ScInSeO2 (P2/m), change in volume per atom. Want -15.1 %, within 0.5 %. Will scan pressure. PBEsol calculations in GPAW. The available settings are 5, 10, 15 and 20 GPa. Nothing in between can be run.

At 10 GPa the value is -9.3 %.

Over the target. A second setting is needed, 20 GPa. Result is -15.2 %.

Close enough to -15.1 %. Search done after two runs.

Interpolated: -15.1 % exactly at about 19.83 GPa.